Selection of a crystal from crystals of space group Pmm2 by its minimum direct gap

Which of 15 crystals of space group Pmm2 has a minimum direct gap of 0.4 eV, within 0.1 eV? This was determined by calculating the minimum direct gap of one candidate at a time in GPAW with PBE.

The following table lists the previously calculated mean nearest-neighbour distance of each candidate.

```json
[
  {"candidate": "Na2Ag2BrCl3", "mean nearest-neighbour distance (Å)": 2.81},
  {"candidate": "Ge4Te2SeS", "mean nearest-neighbour distance (Å)": 2.70},
  {"candidate": "CaCdSeS", "mean nearest-neighbour distance (Å)": 2.65},
  {"candidate": "Pb2SeS", "mean nearest-neighbour distance (Å)": 2.97},
  {"candidate": "KScSn2O6", "mean nearest-neighbour distance (Å)": 2.09},
  {"candidate": "Mg2Cd2Te2SeS", "mean nearest-neighbour distance (Å)": 2.63},
  {"candidate": "Ta2O5", "mean nearest-neighbour distance (Å)": 1.95},
  {"candidate": "BaTi2PbO6", "mean nearest-neighbour distance (Å)": 2.02},
  {"candidate": "HfTiPb2S6", "mean nearest-neighbour distance (Å)": 2.45},
  {"candidate": "Ta3NbO10", "mean nearest-neighbour distance (Å)": 1.94},
  {"candidate": "SrTi2PbO6", "mean nearest-neighbour distance (Å)": 2.00},
  {"candidate": "CdHgPCl", "mean nearest-neighbour distance (Å)": 2.54},
  {"candidate": "Al3InSb4", "mean nearest-neighbour distance (Å)": 2.71},
  {"candidate": "ZrTi2Pb3O9", "mean nearest-neighbour distance (Å)": 2.02},
  {"candidate": "CaTi2PbO6", "mean nearest-neighbour distance (Å)": 1.97}
]
```

Among crystals of space group Pmm2, minimum direct gap mostly falls as mean nearest-neighbour distance rises according to earlier results. This trend was used to pick the next candidate. For SrTi2PbO6, taken as the first candidate, 2.9 eV is obtained. The value is too high. A candidate with a larger mean nearest-neighbour distance, Pb2SeS at 2.97 Å, was calculated next and yields 0.4 eV. This is therefore the crystal that was being looked for, with the target of 0.4 eV met within tolerance.